## Setting the strain along [100] under uniaxial stress to reach a wanted volume per atom for Ge3SnO8 (C2/m)

Let us find the strain along [100] under uniaxial stress at which Ge3SnO8 (C2/m) reaches a volume per atom of 10.12 Å³, to within 0.01 Å³. We try settings one at a time, calculating each with VASP 6.6.1 at the PBEsol level. The available settings are limited to -2, -1, 0, +1 and +2 %.

Our first try is at 0 %, and it comes out at 10.09 Å³. The current value is too low, and stretching a crystal usually gives it more volume. Both together point to +2 % as the next setting. Running it gives 10.15 Å³.

Using a linear estimate through the last two points gives about +1.0 %. The nearest setting is +1 %, and there the value is 10.12 Å³. That is close enough to the target of 10.12 Å³, and we can stop.